Selecting one of the crystals that contain barium by its volume per atom

Among 10 crystals that contain barium, one was sought whose volume per atom came to 20.39 Å³, to within 0.70 Å³. The candidates were calculated one by one with MACE-MPA-0, using MACE.

The values of the mean atomic mass, known in advance for each candidate, are collected below.

| candidate | structure | mean atomic mass (u) |
|---|---|---|
| BaCuTe2 | P4/nmm | 114.0 |
| Ba2CaTi3O9 | Cmm2 | 40.2 |
| Ba3In2Te3O3 | Imm2 | 97.5 |
| BaSrTiSnO6 | Pmmm | 48.8 |
| BaPtSi3 | I4mm | 83.3 |
| Ba2HfTiO6 | P4mm | 59.7 |
| BaSn2PbS4 | C2/m | 88.8 |
| KBa2Bi3O9 | P-3m1 | 72.3 |
| BaNiO2 | Cmcm | 57.0 |
| BaSrZrHfO6 | P4_2/mmc | 59.1 |

For crystals that contain barium, earlier work had found that the volume per atom tended to be larger when the mean atomic mass was higher. This served as a guide in choosing candidates.

The first candidate was KBa2Bi3O9, whose volume per atom came out at 16.67 Å³.

As the value was below the target, BaPtSi3 was calculated next, having a higher mean atomic mass, 83.3 u. It gave 20.03 Å³.

This result met the target of 20.39 Å³ within the tolerance, so the crystal sought had been identified after two runs.